Which biaxial strain in the (0001) plane brings the minimum direct gap of WTe2 (P6_3/mmc) to 0.79 eV, within 0.01 eV, was established by successive rev-vdW-DF2 calculations with VASP. Only the settings 0, +0.8, +1.6 and +2.4 % can be examined, as the runs are restricted to these values.

At 0 %, the initial run yields 1.00 eV.

With the first run placed at one end of the range of settings and its result too high, the remaining candidates all lay on one side, and the following run, at +1.6 %, gave 0.85 eV.

According to a linear estimate from the last two runs, the target lies near +2.24 %. At +2.4 %, the nearest setting available, the calculation yields 0.79 eV.

That result falls within the tolerance, which brought the search to an end.